At which biaxial strain in the (001) plane does the maximum atomic spin moment of Fe (I4/mmm) come to 2.441 μB, within 0.010 μB? The following runs with SCAN in VASP settle this. We did not relax the structures with the same method: that step was done with PBE. In this workflow the setting can take the values -1, 0, +1 and +2 % and nothing in between.

At 0 %, the first calculation gives 2.180 μB. The value is too low. With only one run we cannot tell the direction, so we try +1 % next and get 2.299 μB. Fitting a straight line to the last two runs places the target at about +2.2 %. We take +2 %, the nearest available setting, which yields 2.446 μB. With that, the target is reached within the tolerance and the workflow stops.